Using VASP at the PBEsol level, we search for the biaxial strain in the (010) plane at which the mean nearest-neighbour distance of Si2N2O (Cmc2_1) equals 1.6631 Å within 0.0009 Å. Runs could be performed exclusively at -4.5, -3, -1.5 and 0 %, and no intermediate settings were considered.

An initial calculation at -3 % yields 1.6568 Å.

The current value is too low. As stretching a crystal usually moves its atoms apart, the appropriate next setting is -1.5 %, for which the calculation returned 1.6628 Å. This value lies within the tolerance, and the search therefore ends after two runs.